For YF3 (ReO3 type), the share of Y replaced by Al is sought at which the mean nearest-neighbour distance comes to 1.841 Å, with a tolerance of 0.006 Å. Each run uses PBE as implemented in SIESTA. The available runs are restricted to the settings 0, 25, 50, 75 and 100 %.

Starting at 100 %, the calculation returns 1.825 Å. Because the initial run was made at the extreme setting and its value was too low, the search could continue in one direction only. At 50 % the value is 1.911 Å. With the target between the values obtained at 50 % and 100 %, the next run is placed at 75 %. The result is 1.839 Å. This lies within the tolerance, and the search is complete after three runs. An interpolation between the runs gives about 74.3 % for exactly 1.841 Å.